Calculations with PBE+D3 in PySCF are used to track down the biaxial strain in the (0001) plane at which the band gap of Ga4Te3S (P3m1) comes to 0.520 eV, allowing a margin of 0.005 eV. All values refer to crystal structures that were relaxed beforehand with PBE+D3(BJ). Because runs can only be performed at -3, -2, -1 and 0 %, the question comes down to choosing among these settings.

The first run, at 0 %, gives 0.425 eV. Since the opening run was already at an extreme setting and fell short, the search could only move in one direction from there. It turned next to -2 %, which yields 0.510 eV. That moved in the right direction without quite getting there, and a run further on at -3 % gives 0.523 eV. The run at -3 % gives 0.523 eV, close enough to 0.520 eV. The search is complete. Interpolation suggests that precisely 0.520 eV corresponds to a setting of about -2.77 %.

The table below lists every run described above, in the order in which it was carried out.

```
strain (%)  band gap (eV)
0                   0.425
-2                  0.510
-3                  0.523
```